For MgZnSe2 (R-3m), the question is what shear strain between [11-20] and [0001] gives a mean nearest-neighbour distance of 2.644 Å, within 0.003 Å. Runs at different settings were calculated in VASP 6.6.1 with r2SCAN. It should be kept in mind that runs are possible only at 0, +1.12, +2.25 and +3.38 %.

The search starts at 0 %, where the result is 2.684 Å. Since the first result was too high and it came from the setting at the very end of the range, the search had to move in the only direction left. This led to +1.12 %, which gave 2.665 Å. Following a straight line through the last two points, the target should be reached at about +2.4 %. At +2.25 %, the closest setting available, the result is 2.645 Å. Since this lies within the tolerance, no further runs are needed.